# The band gap across crystals of three elements: locating a target value

Which of 11 crystals of three elements has a band gap of 2.2 eV (tolerance 0.2 eV)? Candidates are evaluated sequentially with vdW-DF-cx in SIESTA 5.4.2. All structures had been relaxed with PBE prior to these calculations. The following table lists the known mean atomic mass of each candidate.

| candidate | structure | mean atomic mass (u) |
|---|---|---|
| CaMnSe3 | I4/mcm | 66.4 |
| Si5GeN8 | Pm | 23.2 |
| MgTiO3 | R3m | 24.0 |
| Nb6AuIr | P-4m2 | 118.3 |
| Si4GeC3 | P-43m | 27.6 |
| Ga3Ni9C | P4/mmm | 57.6 |
| AlGa5N6 | P31m | 38.3 |
| Zr2HfO6 | P-3m1 | 50.8 |
| Ti7NiSi8 | Cm | 38.7 |
| GeSn2Te3 | P-3m1 | 115.5 |
| Y2Si2O7 | C2/m | 31.5 |

Candidates are ordered using a trend found earlier for crystals of three elements, in which a higher mean atomic mass mostly goes with a smaller band gap. The first calculation, for Ga3Ni9C, yields 0.0 eV. The value falls short of the target. MgTiO3, whose mean atomic mass is lower at 24.0 u, is calculated next. It gives 2.3 eV. As this result lies within tolerance of the target value, this crystal is the one sought.